**Searching among crystals of four elements for a given elastic constant C44**

Among 12 crystals of four elements, which one has an elastic constant C44 equal to 21.32 GPa, to within 2.00 GPa? We answer this by calculating the elastic constant C44 of candidates in turn, using SevenNet-0 in SevenNet 0.13.0. For each candidate the volume per atom has been calculated before, and the values are listed in the table.

```
candidate    structure  volume per atom (Å³)
Sc2GaInO6           R3                11.779
HfNbRu2Mo4      P4/mmm                16.244
TaNbAg2O6          R-3                12.569
ScZnGaC2         P-4m2                13.619
Zn2GaAgS4        I-42m                21.176
Mg2ZnCuO4        P-6m2                11.438
Mn6AlGaC2       P4/mmm                11.093
ZrTiPb2O6       P4/mmm                13.804
AlGaCu2Se4       P-3m1                23.096
Ti2Ta2Co5Ni     P4/mmm                13.175
In3SbAsN          P3m1                26.352
Li3LaSbP          P3m1                20.648
```

Earlier results for crystals of four elements show that those with a larger volume per atom mostly have a lower elastic constant C44. We use this to guide the choice. The search opens with TaNbAg2O6, which gives 49.24 GPa. The result is above the target. The next candidate should have a larger volume per atom, and Li3LaSbP, at 20.648 Å³, gives 21.64 GPa. This is the crystal that meets the target of 21.32 GPa, and we stop after two runs.